### Finding the biaxial strain in the (0001) plane that gives AlIn5As2P4 (P3m1) a set density

The task: find the biaxial strain in the (0001) plane that gives AlIn5As2P4 (P3m1) a density of 4.815 g/cm³, within 0.010 g/cm³. We calculate with PBEsol in Quantum ESPRESSO. Only a fixed set of settings is available: -3, -2, -1 and 0 %.

At 0 % the calculation gives 4.775 g/cm³. Here stretching a crystal usually lowers its density. Our result is too low, so -2 % is the sensible next step. It yields 4.915 g/cm³. The linear estimate from the last two runs is about -0.6 %. The nearest setting we can use is -1 %. The result is 4.844 g/cm³. No setting meets the target of 4.815 g/cm³. The settings -1 % and 0 % are neighbours, and the target lies between their results. Neither result falls within the tolerance. The closest is -1 %, with 4.844 g/cm³. A straight line between the two results reaches 4.815 g/cm³ at about -0.6 %.

Read the table from top to bottom to follow the runs as they happened.

| strain (%) | density (g/cm³) |
|---|---|
| 0 | 4.775 |
| -2 | 4.915 |
| -1 | 4.844 |